**Lattice parameter b of InSn (Cmme) as a function of pressure**

At which pressure does the lattice parameter b of InSn (Cmme) reach 4.6185 Å, within 0.0030 Å? Calculations with rev-vdW-DF2 in CP2K 2026.2 answer this. Runs are possible only at 0, 0.5, 1 and 1.5 GPa.

The calculation at 1 GPa comes first. It gives 4.6010 Å.

At this point the value is too low. The next setting follows from a known fact: pressure usually shortens the lattice parameters. So we take 0 GPa. This gives 4.6372 Å.

Draw a straight line through the last two results. It meets the target near 0.52 GPa. So the next run is at 0.5 GPa, which gives 4.6188 Å.

The result is close enough to 4.6185 Å. The search ends after three runs.